Search for the biaxial strain in the (001) plane that gives SnSiO4 (Pc) a target density

The question is at which biaxial strain in the (001) plane the density of SnSiO4 (Pc) reaches 3.78 g/cm³, within 0.01 g/cm³. Calculations with r2SCAN in VASP answer it. Calculations can be performed at -2, -1, 0, +1 and +2 % and at no other setting.

At 0 %, the first run gives 3.72 g/cm³. Status: the value is too low. Known relation: stretching a crystal usually lowers its density. Next setting: -1 %. Result: 3.78 g/cm³. The condition is fulfilled. No further runs are needed.